For FeSe (NiAs type), we looked for the biaxial strain in the (0001) plane at which the maximum atomic spin moment was 2.34 μB, give or take 0.01 μB. We ran LDA in SIESTA 5.4.2 at one setting after another. We did not relax the structures in this step. They had already been relaxed with PBE. We could only run calculations at -1.5, -0.75, 0, +0.75 and +1.5 %, so we limited the search to these settings.

The first run, at 0 %, gave 2.28 μB. Too low. One run did not tell us the direction, so we made a second one at −0.75 % and got 2.23 μB.

A straight line through the last two runs reached the target at about +0.90 %. The nearest setting available was +0.75 %, which gave 2.34 μB. The value lay within the tolerance, and the search was complete after three runs.